Aim of this experiment: find, among 9 crystals of space group P-6m2, one with an elastic constant C13 of 132 GPa (tolerance 3 GPa). Method: PET-OMat-S in UPET, one candidate after the other.

We begin from values obtained in earlier calculations. The volume per atom of each candidate is shown below.

```
candidate   volume per atom (Å³)
Ag3Au3Sb2                 19.856
LiLu2ZnIn2                22.144
Co6NiAg                   11.728
Al6CuIr                   15.676
VCo2Ir2Ge                 13.432
Co6WMo                    11.477
Cu6PtIr                   12.737
ZrNi6Si4                  12.282
Ti6GaPb                   17.590
```

Among crystals of space group P-6m2, a larger volume per atom mostly goes with a lower elastic constant C13, as earlier results show. We use this to choose which candidate to calculate.

The first calculation, for Ag3Au3Sb2, gives 85 GPa.

The value falls short of the target. A candidate with a smaller volume per atom is Al6CuIr (15.676 Å³), and its result is 59 GPa.

Contrary to the rule of thumb, Al6CuIr took us further from the target. The volume per atom evidently does not decide everything, and the search goes on. We are below the target and go to a smaller volume per atom: the calculation for Co6WMo, with a volume per atom of 11.477 Å³, yields 130 GPa.

That meets the target of 132 GPa, so the search stops with this crystal.